Screening crystals of space group Aem2 for a given formation energy

We searched 11 crystals of space group Aem2 for a formation energy of -0.370 eV/atom within 0.020 eV/atom, calculating one candidate at a time with r2SCAN in GPAW.

Earlier calculations give the mean nearest-neighbour distance of each candidate:

```
candidate	mean nearest-neighbour distance (Å)
GaInAs2	2.503
CdGeAs2	2.467
GaCuSiSe4	2.318
Mo2Si3Ge	2.593
ZnCu2PbTe4	2.622
Al2CuAgTe4	2.603
In2CdS4	2.464
ZnIn2Se4	2.522
W2Si3Ge	2.598
CdCu2SnTeSe3	2.497
GaCuHg2S4	2.363
```

For crystals of space group Aem2, earlier results mostly pair a larger mean nearest-neighbour distance with a higher formation energy, and this guides the search.

Starting with GaCuHg2S4, the formation energy comes out as -0.481 eV/atom. Too low. Next is In2CdS4, with the larger mean nearest-neighbour distance of 2.464 Å, giving -0.781 eV/atom. Contrary to the rule of thumb, In2CdS4 moved the result away from the target. The mean nearest-neighbour distance alone does not decide, and the search continues. Since the value is too low, we pick ZnCu2PbTe4 with its larger mean nearest-neighbour distance (2.622 Å) and obtain -0.229 eV/atom. By a straight line through the last two results, the target lies at a mean nearest-neighbour distance of about 2.582 Å. The closest remaining crystal, Mo2Si3Ge (2.593 Å), gives -0.359 eV/atom. This lies close enough to the target of -0.370 eV/atom, which makes this crystal the answer.